Finding a crystal with a chosen density of states near the Fermi level among crystals that contain arsenic

The aim is to find, among 10 crystals that contain arsenic, one with a density of states near the Fermi level of 0.18 states/eV per atom within 0.02 states/eV per atom. Candidates are calculated one at a time with PBE in Quantum ESPRESSO.

The mean nearest-neighbour distance of every candidate is known from previous calculations and is tabulated as follows.

\begin{tabular}{lrr}
\hline
candidate & structure & mean nearest-neighbour distance (Å) \\
\hline
ZnGaAgAs2 & P2/m & 2.688 \\
Ca3GeAs & Pm-3m & 2.977 \\
Ga3InAs2N2 & Pm & 2.125 \\
NaAs & P4/mmm & 3.001 \\
AlBiAsP & R3m & 2.568 \\
WAs2 & I4/mmm & 2.682 \\
Al3AsN2 & P3m1 & 1.999 \\
AsS & rock salt & 2.681 \\
SrFe2As2 & I4/mmm & 2.512 \\
InSbAsP & Pmm2 & 2.673 \\
\hline
\end{tabular}

Previous calculations on crystals that contain arsenic show a tendency for the density of states near the Fermi level to be higher when the mean nearest-neighbour distance is larger, and this informs the selection.

The search begins with SrFe2As2. Its density of states near the Fermi level is calculated as 0.64 states/eV per atom. Since the result is too high, Al3AsN2 is chosen next for its smaller mean nearest-neighbour distance of 1.999 Å. The result is 0.18 states/eV per atom. This matches the target of 0.18 states/eV per atom within the tolerance, so the search is complete.